For BaTiO3 (cubic perovskite), the strain along [110] under uniaxial stress was sought at which the minimum direct gap equalled 1.85 eV to within 0.01 eV. The runs used PBE in Quantum ESPRESSO 7.5. The workflow allowed runs at -2.4, -1.6, -0.8 and 0 % and at no other settings.

At -2.4 %, the first run gave 1.76 eV.

The first run sat at one end of the range of settings and fell short of the target. With settings left on one side only, -0.8 % was chosen next. It gave 1.85 eV.

The run at -0.8 % gave 1.85 eV, which met the target of 1.85 eV. The search took two runs.